## Searching films that contain gallium for a given band gap

This search looks for a crystal with a band gap of 1.44 eV, within 0.10 eV, among 14 films that contain gallium. The band gap is calculated with PBEsol in the unnamed plane-wave code, one candidate at a time. Earlier calculations give the mean nearest-neighbour distance for every candidate. They are listed below.

| candidate | crystal structure | film | mean nearest-neighbour distance (Å) |
|---|---|---|---|
| Ga4Ni3(001) | C2/m | 4.6 Å | 2.373 |
| AlGa2In3As3P3(010) | Cm | 6.1 Å | 2.429 |
| ScZrGa2Ge2(010) | Amm2 | 5.8 Å | 2.765 |
| SrAlGaS4(100) | P4/nbm | 11.0 Å | 2.377 |
| Sr2TaGaO6(100) | I4/m | 11.1 Å | 2.029 |
| GaIn3AsN3(11-20) | P3m1 | 3.6 Å | 2.044 |
| Al2GaAs2P(11-20) | P3m1 | 4.0 Å | 2.349 |
| GaN(10-10) | wurtzite | 8.3 Å | 1.874 |
| Ga4Sb2AsN(11-20) | – | 8 Å, N at the surface | 2.229 |
| Ga5AsP4(11-20) | R3m | 5.8 Å | 2.347 |
| Li3Al2GaO6(010) | C2/m | 4.3 Å | 1.860 |
| Ga3InAu2(111) | – | 14 Å, In at the surface | 2.649 |
| GaIn2Sb2As(010) | Imm2 | 13.3 Å | 2.620 |
| Cr2GaC(10-10) | P6_3/mmc | 12.3 Å | 2.095 |

For films that contain gallium, earlier results show a trend. Where the mean nearest-neighbour distance is larger, the band gap is mostly smaller. The choice of candidates follows this trend.

Ga4Ni3(001) is calculated first. It gives 0.00 eV.

The value falls short of the target. A crystal with a smaller mean nearest-neighbour distance is chosen next: Sr2TaGaO6(100), at 2.029 Å. It gives 3.30 eV.

Fitting a straight line to the last two results gives a mean nearest-neighbour distance of about 2.223 Å. Of the candidates left, Ga4Sb2AsN(11-20) is closest, with 2.229 Å. It yields 0.29 eV.

A straight line through the last two results puts the target at a mean nearest-neighbour distance of about 2.153 Å. Among the remaining candidates, Cr2GaC(10-10) comes nearest, at 2.095 Å. It gives 0.00 eV.

The result for Cr2GaC(10-10) does not follow the rule of thumb. It lies further from the target. Other factors besides the mean nearest-neighbour distance matter. Since the value is too low, the next crystal needs a smaller mean nearest-neighbour distance. GaIn3AsN3(11-20) has a mean nearest-neighbour distance of 2.044 Å. Its calculated value is 1.38 eV.

This crystal meets the tolerance. The search among candidates is complete.